Tuning the band gap of AlCl3 (C2/m) by number of layers

The target is a band gap of 5.223 eV for AlCl3 (C2/m), with an accepted deviation of 0.020 eV. The required number of layers is found from a series of LDA calculations in GPAW. Relaxed structures from r2SCAN+D3(BJ) served as input for the calculations reported here. Only the settings 1, 2, 3 and 4 layers are available for runs.

The search is started at 2 layers, where 5.335 eV is found. Because a single run gives no indication of how the setting should be changed to lower the value, a second run is performed at 1 layer. The result is 5.542 eV. Moving in the opposite direction, a run at 3 layers is made, giving 5.250 eV. The last step went in the right direction but not far enough, so the next run is made further on, at 4 layers. It gives 5.209 eV. With this result inside the tolerance, the search is complete after four runs.